## Search over biaxial strain in the (100) plane for a target volume per atom of ScAlSi2O7 (C2)

Wanted is the biaxial strain in the (100) plane at which the volume per atom of ScAlSi2O7 (C2) comes to 10.56 Å³, give or take 0.02 Å³. The answer comes from calculations with PBE in VASP 6.6.1. The available settings are limited to -1.5, -0.75, 0, +0.75 and +1.5 %.

At 0 %, the first calculation gives 10.75 Å³.
So far the value is too high. It is known that stretching a crystal usually gives it more volume. This points to −1.5 % as the next setting. The result is 10.56 Å³.
This lies within the tolerance. The search ends after two runs.